The aim is to find the biaxial strain in the (001) plane at which the volume per atom of Sr2TaAlO6 (P4/mmm) reaches 12.19 Å³, within 0.02 Å³. This is determined with r2SCAN calculations in VASP 6.6.1. Runs are available at 0, +0.5, +1 and +1.5 % and at no intermediate or further settings.

Starting at 0 %, the calculated value is 12.08 Å³. It is known that stretching a crystal usually gives it more volume. With the current value too low, this points to +1 % as the next setting. The run gave 12.24 Å³. The straight line through the two most recent results crosses the target at about +0.69 %. At +0.5 %, the nearest setting available, the result is 12.16 Å³. The search ends without a setting that fits. Between +0.5 % and +1 %, two neighbouring settings, the result passes 12.19 Å³, yet neither is close enough. The best is +0.5 % at 12.16 Å³. Interpolating linearly gives about +0.69 % for the target.